For In8Te2Se3S3 (P3m1), we look for the share of In replaced by Al that gives a volume per atom of 29.406 Å³, accepting a deviation of 0.200 Å³. The runs are done with the unnamed code at the PBE+D3(BJ)+SOC level. In this protocol, the allowed settings are fixed to 0, 12.5, 50, 75 and 100 %. Intermediate settings cannot be run.

Run 1 is made at 50 %. Result: 26.833 Å³.

Too low. To learn the direction, we make a second run at 0 %, which yields 29.418 Å³.

With 29.418 Å³ at 0 %, the target of 29.406 Å³ is reached. In total, two runs were needed.